The aim is to find the strain along [001] under uniaxial stress at which the uniaxial stress of WO3 (ReO3 type) reaches 5.81 GPa, within 1.00 GPa. This is determined by a series of rev-vdW-DF2 calculations in CP2K. Within this study, a crystal can be evaluated at -2, -1, +1 and +2 % only.

A first calculation is made at +2 % and returns 11.31 GPa.

So far the value is too high. It is known that more stretching needs more tensile stress. The search therefore moves to −1 %, and the result is −6.58 GPa.

According to a linear estimate based on the last two runs, the target should be met at about +1.1 %. At +1 %, the nearest setting that can be used, the result is 5.95 GPa.

This value satisfies the tolerance, and the search therefore ends.